**Tuning the volume per atom of MgSc6CdC2 (Fm-3m) through the biaxial strain in the (001) plane**

The question was which biaxial strain in the (001) plane brings the volume per atom of MgSc6CdC2 (Fm-3m) to 18.69 Å³, give or take 0.06 Å³. I answered it with MACE-MPA-0 runs in MACE 0.3.16. Keep in mind that the settings are limited to -1.5, 0, +1.5 and +3 %.

The first run, at 0 %, gave 19.03 Å³. The value is too high. From physics, stretching a crystal usually gives it more volume. So the next run uses -1.5 %. The result is 18.66 Å³.

This lies within the tolerance of the target. The search took two runs. Interpolating between runs, exactly 18.69 Å³ would be reached at about -1.38 %.